For CuAgCl2 (P3m1), we search for the biaxial strain in the (0001) plane that yields a density of 4.38 g/cm³, allowing a deviation of 0.01 g/cm³. Each trial is a calculation with AM05 in SIESTA. The calculations, however, can only be carried out at 0, +1.2, +2.4 and +3.6 %, and at no other settings.

The first run, at 0 %, gives 4.48 g/cm³. The result up to this point is too high. It is known that stretching a crystal usually lowers its density, so the setting has to be shifted accordingly, and with +1.2 % the calculation gives 4.43 g/cm³. Drawing a straight line through the two latest results, we expect the target near +2.4 %. We therefore run at +2.4 %, the closest setting available, and obtain 4.38 g/cm³. Since this is within the tolerance, no further runs are needed, and the search ends after three runs.

The following table brings together all of these runs and keeps them in the order in which they were made.

```
strain (%)	density (g/cm³)
0	4.48
1.2	4.43
2.4	4.38
```